### Pressure required for a given band gap of Si3GeO8 (Pmmm)

Target: a band gap of 4.15 eV for Si3GeO8 (Pmmm), within 0.03 eV. Variable: pressure. Method: PBEsol in Quantum ESPRESSO. The settings at which a run can be performed are 0, 5, 10 and 15 GPa, and no intermediate values are available.

Run 1 is made at 0 GPa. Result: 3.90 eV. Because the starting setting lies at the edge of the range and its result is too low, the remaining settings all lie on one side. Of these, 5 GPa is run next and yields 4.14 eV. This is within the tolerance of the target, and the search stops after two runs.